## SiC (zinc blende): finding the right strain along [110] under uniaxial stress for a target transverse strain

What strain along [110] under uniaxial stress puts the transverse strain of SiC (zinc blende) at 0.24 %? Within 0.04 % is good enough. We try settings one by one with PBE in VASP. The choices are -3, -1.5, +1.5 and +3 %. Those are the only settings we can run.

Let's begin at -3 %. We get 0.42 %.
Our value is too high. Because a crystal that is stretched in one direction usually shrinks across it, the next step is -1.5 %. It gives 0.22 %.
That is close enough to 0.24 %. The search is done after two runs.